### Sn4TeSe2S5 (Cm): finding the biaxial strain in the (001) plane that gives the wanted volume per atom

To find the biaxial strain in the (001) plane at which the volume per atom of Sn4TeSe2S5 (Cm) comes to 26.125 Å³, give or take 0.060 Å³, I did a series of r2SCAN runs in VASP 6.6.1. The only settings available for runs are 0, +0.75, +1.5 and +2.25 %.

Starting at 0 %, I get 25.957 Å³. The result so far is too low. Since stretching a crystal usually gives it more volume, I moved to +0.75 %, which gives 26.255 Å³. The two neighbouring settings 0 % and +0.75 % enclose the target of 26.125 Å³, but both results miss it by more than the tolerance. The best I have is +0.75 %, which gives 26.255 Å³. By linear interpolation, the target would sit at about +0.42 %.